Tuning the density of PbO2 (Pa-3) by strain along [001] under uniaxial stress

Search for the strain along [001] under uniaxial stress that brings the density of PbO2 (Pa-3) to 10.064 g/cm³, within 0.007 g/cm³. The values are calculated with r2SCAN in VASP 6.6.1. The set of possible settings is fixed. It consists of 0, +1.5, +3 and +4.5 %.

A first calculation at 0 % yields 10.217 g/cm³.

Because stretching a crystal usually lowers its density and the current value is too high, the next setting to try is +3 %. This yields 10.120 g/cm³.

By a linear estimate the target lies near +4.7 %. The nearest setting available is +4.5 %. Result: 10.068 g/cm³.

This lies within the tolerance. The search ends.